We want the biaxial strain in the (0001) plane at which GaBP2 (P3m1) has a mean nearest-neighbour distance of 2.0903 Å, with a tolerance of 0.0010 Å. Each run is a PBEsol+D3 calculation in GPAW. The available settings are 0, +1, +2 and +3 %. Values between them cannot be run.

The first setting tried is 0 %, which gives 2.0743 Å.

At this point the result is too low. It is known that stretching a crystal usually moves its atoms apart. Applying this, the next setting is +2 %, and the run gives 2.0902 Å.

This result is within the tolerance, and the search ends after two runs.